Finding which of the 11 crystals that contain gold has an entropy at 298 K of 34.3 J/(K·mol of atoms), within 0.6 J/(K·mol of atoms), meant calculating the candidates one after the other, which I did with PBEsol in VASP 6.6.1.

For each candidate, the mean nearest-neighbour distance is known from earlier calculations. Here they are:

| candidate | structure | mean nearest-neighbour distance (Å) |
|---|---|---|
| Li2InAu | F-43m | 2.7856 |
| AuPdSn | I4/mmm | 2.7483 |
| Cu2Au | cubic Laves | 2.5505 |
| Cu6AuPd | Fm-3m | 2.6055 |
| Li3Au | Fm-3m | 2.6892 |
| Li3AuO | Pm-3m | 2.1150 |
| K2AuP | Cmcm | 2.8335 |
| Zn2AgAu | Heusler | 2.7026 |
| Au3Pd | Cu3Au type | 2.8483 |
| LiAu3 | Cu3Au type | 2.8167 |
| Au3Pt | Cu3Au type | 2.8557 |

In earlier results for crystals that contain gold, the ones with a larger mean nearest-neighbour distance mostly have a higher entropy at 298 K too, so I picked candidates with that in mind. The first candidate was Li3AuO, with an entropy at 298 K of 23.8 J/(K·mol of atoms). To bring the value up, the next candidate needed a larger mean nearest-neighbour distance, so I took Cu6AuPd (2.6055 Å), which gave 34.2 J/(K·mol of atoms). This is therefore the crystal the search was meant to find, reached after two runs.